A screen of crystals of space group R-3 for a chosen mean nearest-neighbour distance

We have 11 crystals of space group R-3. We want one whose mean nearest-neighbour distance is 2.0336 Å, give or take 0.0300 Å. The mean nearest-neighbour distance comes from r2SCAN calculations in VASP, one crystal after another. We already have the mean atomic mass for all candidates. They are listed here.

```
candidate    mean atomic mass (u)
RbSn2As3O12                    41
Mg6TeSeO12                     27
Lu2YAlO6                       56
TaAl10Cu                       43
Ca3WO6                         40
MnGeO3                         35
MgMn4S6                        40
La3Ir2                        160
LiSbO3                         35
La2TiSnO6                      54
In2O3                          56
```

We use a trend from earlier results. In crystals of space group R-3, the mean nearest-neighbour distance is mostly larger when the mean atomic mass is higher. First candidate: In2O3. Result: 2.1243 Å. The result is above the target. Next: a crystal with a lower mean atomic mass, namely TaAl10Cu (43 u). Result: 2.7172 Å. TaAl10Cu breaks the rule of thumb. Its result moved away from the target. Clearly mean atomic mass is not the only factor. We go on. Since the result is too high, we choose a crystal with a lower mean atomic mass. This is Mg6TeSeO12, at 27 u. Its result is 1.9038 Å. Since the result is too low, we choose a crystal with a higher mean atomic mass. This is Ca3WO6, at 40 u. Its result is 2.0460 Å. That matches the target. The search stops here.